# Searching among crystals of space group P4/mmm that contain arsenic for a chosen density

Here we search 11 crystals of space group P4/mmm that contain arsenic for a density of 5.3 g/cm³, allowing 0.1 g/cm³. The calculations use PBE in the unnamed code and treat one candidate at a time. Below, the candidates are listed with their mean atomic mass, which we know beforehand.

| candidate | mean atomic mass (u) |
|---|---|
| InSb2As3 | 97.2 |
| LaAs | 106.9 |
| Ga3As4Se | 73.5 |
| AsO | 45.5 |
| TaAs | 127.9 |
| Ga4As3N | 64.7 |
| GaAs5 | 74.1 |
| GeAs5 | 74.5 |
| KAs2 | 63.0 |
| As3F | 60.9 |
| La2AsN | 91.7 |

Among crystals of space group P4/mmm that contain arsenic, a higher mean atomic mass has mostly gone together with a higher density in earlier results. This helps us decide which candidate to try next.

The first candidate is GaAs5, and its density comes out as 3.8 g/cm³.

The result is below the target. We therefore choose a candidate with a higher mean atomic mass, namely La2AsN at 91.7 u, and obtain 6.2 g/cm³.

That lies above the target, so we look for a lower mean atomic mass. The choice is GeAs5, whose mean atomic mass is 74.5 u, and the result is 5.3 g/cm³.

Since this falls within the tolerance, this crystal is the answer, found after three runs.